Here's the question. At what biaxial strain in the (0001) plane does the longitudinal speed of sound of NaInO2 (R-3m) reach 5.472 km/s, within 0.020 km/s? We answer it with PBEsol calculations in Quantum ESPRESSO 7.5. We can't pick any setting we like. We can run at 0, +1.2, +2.4 and +3.6 %, and only there.

First run: +2.4 %. Result: 5.342 km/s. We're below the target. Which way to move? One run can't say. So we try +3.6 %, and get 5.200 km/s. A linear estimate from the last two runs says about +1.3 %. Closest available is +1.2 %. It gives 5.471 km/s. That is inside the tolerance. We end the search after three runs.